This page tracks a search for the biaxial strain in the (001) plane that brings the volume per atom of Hf2CoPt3Si4 (P-4m2) to 15.607 Å³ within 0.040 Å³, with each run done in MACE at the MACE-MPA-0 level. Because runs can only be done at 0, +1.5, +3 and +4.5 %, the question has to be settled at one of these settings.

Starting from +4.5 %, the result is 15.852 Å³.

Our current value is too high. Physics points the way here: stretching a crystal usually gives it more volume. Following that, we moved to +1.5 % and obtained 15.382 Å³.

The linear estimate from the last two runs is about +2.9 %. The closest setting we can use is +3 %, which yields 15.619 Å³.

This lies within the tolerance of the target, so the search ends here, after three runs.